Calculations with PET-OMat-S+D3(BJ), run in UPET, are made one candidate at a time to find which of 11 crystals of space group C2/m reaches a transverse speed of sound of 2.35 km/s, within 0.09 km/s.

Earlier calculations give the mean nearest-neighbour distance for every candidate, as shown in the table.

```
candidate,mean nearest-neighbour distance (Å)
Y2ScGaN4,2.26
Na2GaCoO4,2.05
In2IBr,3.14
Ag2BiAsS4,2.66
Ag2BiPS4,2.60
YAlInN3,2.20
Rb4PdPtC4,2.16
RbKLa2Se4,3.10
K2MgSnF6,2.27
Ag2BiSbS4,2.74
K2MgFeF6,2.18
```

Within crystals of space group C2/m, those with a larger mean nearest-neighbour distance have mostly shown a lower transverse speed of sound in earlier results, and this guides the search.

1. We start with Ag2BiAsS4, which gives 1.91 km/s.
2. The result lies below the target. The next candidate therefore has a smaller mean nearest-neighbour distance: Ag2BiPS4, at 2.60 Å, which gives 1.89 km/s.
3. Against expectation, Ag2BiPS4 gives a value further from the target, so the mean nearest-neighbour distance is only part of the picture. The search continues. Since the value is too low, we turn to Y2ScGaN4, with a smaller mean nearest-neighbour distance of 2.26 Å. The result is 3.97 km/s.
4. Too high. A larger mean nearest-neighbour distance should help, so K2MgSnF6 (2.27 Å) comes next and yields 2.37 km/s.

The result is close enough to 2.35 km/s, so this crystal is the one the search was looking for.